We want the biaxial strain in the (010) plane at which Y2GeSnO7 (Cm) has a volume per atom of 15.13 Å³. A tolerance of 0.02 Å³ is allowed. The runs use PET-OMat-S in UPET 0.3.1. The setting is limited to a fixed set. It can take -2.25, -1.5, -0.75 and 0 %, and nothing in between.

The first run is at 0 %. It gives 15.32 Å³. The current result is too high. We know that stretching a crystal usually gives it more volume. So we move to −1.5 %. The result there is 15.13 Å³. This is within the tolerance. The search ends after two runs.